For Y2TeSe2 (I-4m2), the pressure that gives a minimum direct gap of 0.508 eV, within 0.020 eV, is sought with PBEsol calculations in FLEUR MaX-R8.1. Runs can be made at 0, 2, 4 and 6 GPa and at no other settings.

Run one: 6 GPa, with 0.271 eV. The first run sat at the edge of the settings and fell short. Only one side is left to try. 4 GPa comes next and yields 0.383 eV. On a straight line through the last two points, the target lies at about 1.8 GPa. A run at the nearest setting, 2 GPa, gives 0.499 eV. That meets the target of 0.508 eV within tolerance. The search stops here, after three runs.